The aim is to find the biaxial strain in the (001) plane at which HfSiO4 (I-4m2) has an in-plane stress of -2.3 GPa (tolerance 0.4 GPa). Calculations were run with SevenNet-l3i5 in SevenNet. The available settings are limited to -1.5, -0.75, +0.75 and +1.5 %.

Starting at +0.75 %, the value obtained is 2.1 GPa. It is known that more stretching needs more tensile stress. As the value at this point was too high, -1.5 % was chosen next and returned -4.4 GPa. Drawing a straight line through the last two results puts the target near -0.77 %. At -0.75 %, the nearest setting available, the value is -2.2 GPa. This is within the tolerance of the target, so the search ends here.

Each run mentioned above appears in the table that follows, listed in the order in which it was carried out.

| strain (%) | in-plane stress (GPa) |
|---|---|
| 0.75 | 2.1 |
| -1.5 | -4.4 |
| -0.75 | -2.2 |